### Matching a wanted substitution energy within a set of tin-doped crystals

The task is to find a crystal with a substitution energy of 2.207 eV, within 0.300 eV. There are 13 tin-doped crystals to choose from. We calculate them one by one with PBE in VASP. Earlier calculations give the change in volume per atom of each candidate. The table below lists them.

| candidate | crystal structure | defect | change in volume (%) |
|---|---|---|---|
| CoSi | P2_13 | Sn-doped, cell of 32 atoms | 2.956 |
| Zr2HfN3 | P-3m1 | Sn-doped, cell of 24 atoms | 2.652 |
| AlGa2SbP2 | P3m1 | Sn-doped, cell of 24 atoms | 2.562 |
| AlBO3 | R-3c | Sn-doped, cell of 40 atoms | 5.626 |
| MgZn3CdO5 | R3m | Sn-doped, cell of 40 atoms | 0.416 |
| K2NaInP2 | C2/c | Sn-doped, cell of 24 atoms | 1.243 |
| ScAlAs2 | R-3m | Sn-doped, cell of 28 atoms | 2.668 |
| AlBi3O6 | R3 | Sn-doped, cell of 30 atoms | −3.022 |
| GaInBAs3 | P3m1 | Sn-doped, cell of 24 atoms | 0.975 |
| Sc2InN3 | P-3m1 | Sn-doped, cell of 36 atoms | −0.237 |
| ZrHf2TiN4 | P2/m | Sn-doped, cell of 32 atoms | 3.100 |
| Cu3AsSe4 | I-42m | Sn-doped, cell of 32 atoms | 0.967 |
| AlGaIn2O6 | P-6m2 | Sn-doped, cell of 40 atoms | 3.380 |

Earlier results hold a useful hint for tin-doped crystals. Those with a larger change in volume per atom tend to have a higher substitution energy. So the change in volume per atom guides the search.

The first candidate is Sn-doped MgZn3CdO5. Its substitution energy comes out as −0.433 eV. The result is too low. A crystal with a larger change in volume per atom should help. We choose Sn-doped AlGa2SbP2, at 2.562 %, and get 1.505 eV. The straight line through the last two results reaches the target at a change in volume per atom of about 3.339 %, and Sn-doped AlGaIn2O6 (3.380 %) is closest among those left. It gives 4.590 eV. A linear estimate through the two most recent results gives a change in volume per atom of about 2.748 %. Of the candidates still available, Sn-doped ScAlAs2 lies nearest at 2.668 %, and its result is 1.001 eV. Linear estimate puts the change in volume per atom at about 2.907 %, so Sn-doped CoSi (2.956 %) is next. It gives 2.403 eV. This crystal meets the target of 2.207 eV. The search ends after five runs.